Selection of a crystal by mean nearest-neighbour distance from crystals that contain bismuth

Among 9 crystals that contain bismuth, one with a mean nearest-neighbour distance of 2.573 Å, within 0.020 Å, was sought. Candidates were calculated one after another with PBEsol in VASP 6.6.1. For all candidates, the mean atomic mass was known beforehand:

```
candidate            mean atomic mass (u)
CdBiS2I (C2/m)                      102.5
AlGa2Bi3 (P-3m1)                    132.2
YBi2ClO4 (P4/mmm)                    75.8
Cd2BiBr (P3m1)                      128.4
NdCu2BiSe2O2 (P4mm)                  83.8
Ga2BiAs (R3m)                       105.8
Al2Ga3Bi2P3 (R3m)                    77.4
Ga2In2BiSbAs2 (Pm)                  106.2
ScFeBi2O6 (P4/mmm)                   61.5
```

The choice of candidates followed a trend seen in earlier results for crystals that contain bismuth: where the mean atomic mass was higher, the mean nearest-neighbour distance was mostly larger as well.

1. The search began with Ga2BiAs, which gave 2.529 Å.
2. The result lay below the target. The next candidate, Ga2In2BiSbAs2, had a higher mean atomic mass (106.2 u) and gave 2.559 Å.

This crystal met the target, so the search stopped here.